The aim is to find, among 10 arsenic-doped crystals that contain carbon, one with a substitution energy of -0.81 eV to within 0.10 eV. Candidates are calculated one after another using PBE in VASP.

For each candidate, the distance to the site's neighbours is known from earlier calculations and is given here.

| candidate | crystal structure | defect | mean distance to neighbours (Å) |
|---|---|---|---|
| Si7C | R3 | As-doped, cell of 32 atoms | 2.458 |
| Si3GeC4 | P3m1 | As-doped, cell of 32 atoms | 2.255 |
| HfSiC2 | P3m1 | As-doped, cell of 32 atoms | 2.241 |
| Si3GeC2 | Cmc2_1 | As-doped, cell of 24 atoms | 2.337 |
| Si5Ge2C | R3m | As-doped, cell of 32 atoms | 2.420 |
| Si3C | R3m | As-doped, cell of 28 atoms | 2.421 |
| Ti2CN | I4_1/amd | As-doped, cell of 32 atoms | 2.351 |
| Si5Ge2SnC4 | P3m1 | As-doped, cell of 36 atoms | 2.395 |
| TiWPC | P-6m2 | As-doped, cell of 32 atoms | 2.558 |
| TiSiC2 | P6_3mc | As-doped, cell of 32 atoms | 2.337 |

Previous results show a trend within arsenic-doped crystals that contain carbon: a larger distance to the site's neighbours mostly goes with a lower substitution energy. The search uses this to choose. As a starting point, As-doped Si5Ge2C is calculated, giving a substitution energy of 0.07 eV. A larger distance to the site's neighbours is needed after this high result, and As-doped Si7C, at 2.458 Å, is calculated next, giving -0.80 eV. In total two runs were needed to find the crystal that was looked for.